The task is to find which of 9 crystals that contain nitrogen has a mean nearest-neighbour distance of 1.444 Å, to within 0.030 Å. We work through the candidates one by one. The calculations use LDA in VASP. The following table lists the mean atomic mass of the candidates, which is already known.

| candidate | mean atomic mass (u) |
|---|---|
| GaInN2 (R-3m) | 53.1 |
| Mg3ZnC4N8 (R-3m) | 18.6 |
| YScInN3 (C2/m) | 48.5 |
| Zr4Hf2C3N3 (C2/m) | 66.7 |
| Ga3As2N (P3m1) | 62.2 |
| Sc2BN3 (P-3m1) | 23.8 |
| Hf3Ti2MoN6 (P-62m) | 67.6 |
| MnBN2 (P-6m2) | 23.4 |
| Sb3N5 (Imm2) | 54.4 |

Earlier results for crystals that contain nitrogen show a trend. Those with a higher mean atomic mass mostly have a larger mean nearest-neighbour distance. I used this to choose the next candidate. First we calculate Sb3N5. It gives 2.037 Å. The result is above the target. The next candidate should have a lower mean atomic mass. We choose Mg3ZnC4N8, at 18.6 u. It gives 1.458 Å. This is within the tolerance. So this crystal is the one, found after two runs.